## Finding the biaxial strain in the (0001) plane at which MgCd2O3 (P-3m1) reaches a target strain normal to the plane

Target: a strain normal to the plane of −1.8 % (tolerance 0.2 %) for MgCd2O3 (P-3m1), to be reached by adjusting the biaxial strain in the (0001) plane. Method PBEsol, code Quantum ESPRESSO. Only the settings -2, -1, +1 and +2 % are available for runs.

The first run, at −1 %, gives 0.8 %.

Value too high. The correction follows from the fact that a crystal that is stretched in a plane usually gets thinner across it, so +1 % is run next and gives −0.8 %.

A straight line through the last two runs reaches the target at about +2.2 %. The nearest available setting is +2 %, which gives −1.7 %.

That meets the target of −1.8 %. Search complete.

The runs are summarized below in the order in which they were performed.

```json
[
  {"strain (%)": -1, "normal strain (%)": 0.8},
  {"strain (%)": 1, "normal strain (%)": -0.8},
  {"strain (%)": 2, "normal strain (%)": -1.7}
]
```